The film height of WTeSe (single layer) depends on the biaxial strain in its plane. The setting at which it reaches 3.349 Å, within 0.006 Å, is located here by calculations with r2SCAN in VASP. Calculations can be performed only at the following settings: 0, +1.2, +2.4 and +4.8 %.

The first run, at 0 %, gives 3.461 Å. The next run uses +1.2 % and gives 3.431 Å. It was chosen because the first run, at a setting at one end of the range, had given a value that was too high, which left only settings on one side.

A linear estimate from the last two results places the target near +4.5 %. The run is therefore made at +4.8 %, the closest setting available, and yields 3.346 Å. It agrees with the target of 3.349 Å within the tolerance, which concludes the search.